We searched for the thickness of a film with (010) faces that brought the mean nearest-neighbour distance of Ta2NbCN2 (Amm2) to 2.0455 Å, to within 0.0050 Å, using PET-OMAD-S calculations in UPET. Only a fixed set of settings was available for the simulations: 4.6, 9.1, 13.7 and 18.2 Å.

Starting at 4.6 Å, the calculation returned 1.9750 Å.

The first run had used the setting at one end of the range, and its value came out too low. That left only settings on one side, so the next run used 13.7 Å, which gave 2.0648 Å.

With the target somewhere between 4.6 Å and 13.7 Å, a run at 9.1 Å followed. The result was 2.0471 Å.

This matched 2.0455 Å closely enough, and the search was complete.